The aim of this numerical experiment is to find, among 10 crystals of two elements, one whose mean nearest-neighbour distance is 2.37 Å within 0.03 Å. The mean nearest-neighbour distance is calculated with LDA in GPAW, one candidate at a time.

Already available for every candidate is the mean atomic mass, listed in the following table.

```
candidate     structure  mean atomic mass (u)
Zn2Pb      antifluorite                 112.7
Ba3Pb2         P4_32_12                 165.3
Nb3Sn             Pm-3n                  99.4
Pt3Si7            Im-3m                  78.2
WS2            P6_3/mmc                  82.7
InP            wurtzite                  72.9
SrIr2       cubic Laves                 157.4
BeF2           fluorite                  15.7
HfO2             Pca2_1                  70.2
GeSn              P-6m2                  95.7
```

Earlier results for crystals of two elements show that those with a higher mean atomic mass mostly also have a larger mean nearest-neighbour distance, and this guides the choice of the next candidate.

1. The search starts with Nb3Sn, whose mean nearest-neighbour distance is calculated to be 2.68 Å.
2. This is too high, so the next candidate should have a lower mean atomic mass. We choose HfO2, whose mean atomic mass is 70.2 u, and obtain 2.05 Å.
3. From the last two results on a straight line, the target lies at about 85.0 u in mean atomic mass. The run on WS2 (82.7 u) gives 2.38 Å.

Since the value falls inside the tolerance, the search ends here with this crystal as the one sought.